# Finding the strain along [100] under uniaxial stress that gives Zn5Te2Se2S (Imm2) a chosen minimum direct gap

At which strain along [100] under uniaxial stress does the minimum direct gap of Zn5Te2Se2S (Imm2) reach 0.903 eV, within 0.007 eV? This section answers the question with PBEsol calculations in VASP 6.6.1. You may choose only among -2.4, -1.6, -0.8 and 0 %, since no other settings can be run.

The search begins with a run at 0 %, which gives 0.983 eV. The first run used a setting at one end of the range, and its value came out too high. Only settings on one side remain, so the next run uses −0.8 %. It gives 0.945 eV. The last two runs define a straight line, which crosses the target at about −1.68 %. At −1.6 %, the nearest available setting, the result is 0.901 eV. This is within the tolerance, so the search ends after three runs.